Question: which of the 11 crystals that contain zirconium has a band gap of 5.43 eV, within 0.10 eV? I calculate the band gap with r2SCAN in GPAW, one candidate at a time. Structure relaxation was done earlier, with PBE.

Known mean atomic mass of each candidate:

| candidate | mean atomic mass (u) |
|---|---|
| ZrMoCS (P-6m2) | 58 |
| ZrHfPb2O6 (I4/m) | 78 |
| ZrSiO4 (F-43m) | 31 |
| ZrGeO4 (P-4m2) | 38 |
| ZrHfTi2S8 (P1) | 52 |
| Zr3N4 (I-43d) | 47 |
| ZrTiO4 (I-4m2) | 34 |
| ZrRu3C (Pm-3m) | 81 |
| Zr2InS3 (P-3m1) | 66 |
| Zr2NbCN2 (I4mm) | 53 |
| Ca2ZrHfS6 (R3) | 54 |

My choice follows earlier results for crystals that contain zirconium, in which a higher mean atomic mass mostly came with a smaller band gap. I begin with Zr3N4 and get 1.89 eV. Since the value is too low, I pick ZrSiO4, whose mean atomic mass is lower at 31 u. Result: 5.44 eV. This crystal meets the target of 5.43 eV, and the search is over.